Selection among crystals of space group P2_1/m by minimum direct gap

This memo records a search among 13 crystals of space group P2_1/m for a minimum direct gap of 1.59 eV within 0.10 eV, calculating one candidate at a time with PBEsol in VASP 6.6.1. Candidate formation energies from earlier calculations are tabulated below.

```
candidate   formation energy (eV/atom)
Li2SiSnCO7                      −2.069
Na2SiSnCO7                      −2.047
KClO3                           −0.853
CdSnO2                          −1.158
SrTiO3                          −3.207
PbTeO3                          −1.162
YInN2                           −0.868
NaMoO3F                         −2.271
PbSO3                           −1.395
RbHfAgTe3                       −0.753
K2SiSnCO7                       −2.061
HfSnS4                          −0.886
Ag3SnP7                         −0.080
```

Guide for crystals of space group P2_1/m: a higher formation energy mostly means a smaller minimum direct gap, according to earlier results.

Starting with PbTeO3, the calculated minimum direct gap is 2.15 eV.

To bring the value down, a crystal with a higher formation energy is taken: YInN2, at −0.868 eV/atom. Its result is 0.81 eV.

From a straight line through the two latest results, the target corresponds to a formation energy of about −1.039 eV/atom. The next candidate is CdSnO2, at −1.158 eV/atom, with a result of 0.96 eV.

Search closed without a match. The results so far and the search rule place the wanted crystal at a formation energy between −1.162 eV/atom and −1.158 eV/atom. None of the untried candidates falls in that interval. Closest result: PbTeO3, at 2.15 eV.